# Finding a wanted shear modulus among crystals that contain molybdenum

Which of 8 crystals that contain molybdenum has a shear modulus of 20.90 GPa, within 0.50 GPa? We calculate the shear modulus one candidate at a time with rVV10 in the unnamed plane-wave code. Earlier calculations give the formation energy of each candidate, listed below.

| candidate | structure | formation energy (eV/atom) |
|---|---|---|
| NbMoS4 | Cm | −1.06 |
| WMoTe4 | Pmmn | −0.08 |
| MoTeSe | Pmn2_1 | −0.33 |
| WMoSe2S2 | P3m1 | −0.72 |
| WMoSe6 | Amm2 | 0.02 |
| WMo3O12 | Pm | −2.13 |
| NbReMo2S8 | P-6m2 | −0.86 |
| Mo2Te3Se | P3m1 | −0.26 |

For crystals that contain molybdenum, earlier results suggest a simple guide: a higher formation energy usually comes with a lower shear modulus.

The search begins with Mo2Te3Se, which gives 27.41 GPa.

With the result above the target, the next choice is WMoSe6, which has a higher formation energy of 0.02 eV/atom. Its result is 20.75 GPa.

That lies close enough to 20.90 GPa, so this is the crystal the search was meant to find.